This study identifies, by calculation, the pressure required for the density of Zr2SN2 (P6_3/mmc) to equal 5.756 g/cm³ within 0.007 g/cm³. All runs use PBEsol as implemented in VASP. Runs are available exclusively at 0, 1.5, 3 and 4.5 GPa, and no intermediate settings were examined.

A first run is performed at 0 GPa and gives 5.656 g/cm³.

The result to date is too low. It is established that pressure raises the density, so the search continues with 3 GPa, for which a value of 5.752 g/cm³ is obtained. The target is reproduced within the tolerance, and the search terminates at this point.